# Looking for the right volume per atom among crystals that contain zinc

Among 12 crystals that contain zinc, we calculate the volume per atom of one candidate at a time with r2SCAN in the unnamed code, looking for one within 0.600 Å³ of 20.109 Å³. Here is the known mean atomic mass for each candidate:

| candidate | mean atomic mass (u) |
|---|---|
| ZnGaCuS3 (Cm) | 49 |
| Zn6Te3Se2S (P3m1) | 80 |
| LiZnPt6 (P4/mmm) | 155 |
| Zn3TeS2 (P3m1) | 65 |
| Zn3HgSeS3 (R3m) | 71 |
| Zn4SeS3 (P3m1) | 55 |
| Mg3ZnIn2 (P-62m) | 61 |
| TiZnO3 (Pna2_1) | 32 |
| Zn3CdO4 (P4/mmm) | 47 |
| ZnCd3HgSe5 (Cm) | 100 |
| Zn3Al3Sb2AsSe3 (Cm) | 69 |
| BaZnSeO (Pm) | 74 |

For crystals that contain zinc, earlier results show that mean atomic mass and volume per atom tend to rise together: a higher mean atomic mass mostly means a larger volume per atom. We use this to pick the next candidate.

The first candidate is ZnGaCuS3, with a volume per atom of 18.952 Å³. That is too low, so the next pick has a higher mean atomic mass: Zn4SeS3, at 55 u. It gives 20.353 Å³. This crystal fits the target of 20.109 Å³, and the search ends here.